Determination of the biaxial strain in the (0001) plane at which GaSe (R3m) attains a specified minimum direct gap

At what biaxial strain in the (0001) plane does the minimum direct gap of GaSe (R3m) reach 0.69 eV, within 0.04 eV? Calculations with PBEsol+D3(BJ) in VASP are used to answer this. All structures used here had first been relaxed with PBE+D3(BJ). The available runs are limited to the settings -1.6, -0.8, 0, +0.8 and +1.6 %.

Starting at +0.8 %, one obtains 0.47 eV.

The value falls short of the target. As one run does not reveal the direction, 0 % is tried next, giving 0.66 eV.

The result meets the target within the tolerance, and the search stops here, after two runs.